Searching crystals that contain germanium for a target density

The question is which of 10 crystals that contain germanium has a density of 11.9 g/cm³, within 0.3 g/cm³. The density is calculated with PBE in GPAW 26.7.0, one candidate at a time. The table gives the known mean atomic mass of every candidate.

| candidate | mean atomic mass (u) |
|---|---|
| YCu2SiGe (I4mm) | 63.34 |
| Ge2BiSbTeSe4 (Cm) | 102.16 |
| Si8GeSnC2 (Cm) | 36.67 |
| TiNbGe4 (F222) | 71.88 |
| HfPtGe2 (Pmn2_1) | 129.71 |
| Fe3Ge (Cu3Au type) | 60.04 |
| PdPt3Ge4 (Pm) | 122.77 |
| MoSiGe (I4mm) | 65.55 |
| SiGe2SnO8 (P2/m) | 35.00 |
| GeO2 (C2/c) | 34.88 |

Among crystals that contain germanium, a higher mean atomic mass mostly goes with a higher density, according to earlier results. The search uses this trend to pick the next candidate.

1. Calculation starts with Ge2BiSbTeSe4, whose density comes out at 5.8 g/cm³.
2. The next candidate, HfPtGe2, has a higher mean atomic mass of 129.71 u, chosen because the last result was too low. Its result is 11.8 g/cm³.

This is the crystal sought, and the search ends.